### Finding a set effective hole mass among crystals that contain tantalum

Aim: find which of 10 crystals that contain tantalum has an effective hole mass of 1.50 mₑ, within 0.10 mₑ. The effective hole mass is calculated with WC in SIESTA, one candidate at a time. The crystal structures were relaxed beforehand with PBEsol, a different method.

The band gap of every candidate is known from earlier calculations:

\begin{tabular}{lrr}
\hline
candidate & structure & band gap (eV) \\
\hline
TaCoSn2O6 & Fm-3m & 0.53 \\
Li16Ta2P8O & R-3 & 1.78 \\
LuSc5Ta2O14 & C2 & 3.34 \\
TaNb3O10 & P1 & 2.57 \\
TaNbIn2O8 & P2 & 3.27 \\
ScTaSn2O6 & Fm-3m & 1.79 \\
TaNbO5 & P-1 & 2.70 \\
Li16Ta2As8O & R-3 & 1.71 \\
Lu2ScTaO7 & Ama2 & 3.28 \\
Sr2ScTaO6 & P4/mmm & 1.29 \\
\hline
\end{tabular}

For crystals that contain tantalum, earlier results link band gap and effective hole mass. A larger band gap mostly comes with a larger effective hole mass. The choice below follows this. First candidate: TaNbO5. Its effective hole mass comes out at 3.97 mₑ. This is too high. The next choice is TaCoSn2O6, whose band gap is smaller, at 0.53 eV. It gives 1.11 mₑ. The result is too low. Next is a crystal with a larger band gap: Sr2ScTaO6, with 1.29 eV. It gives 1.43 mₑ. This crystal meets the target. The search is complete.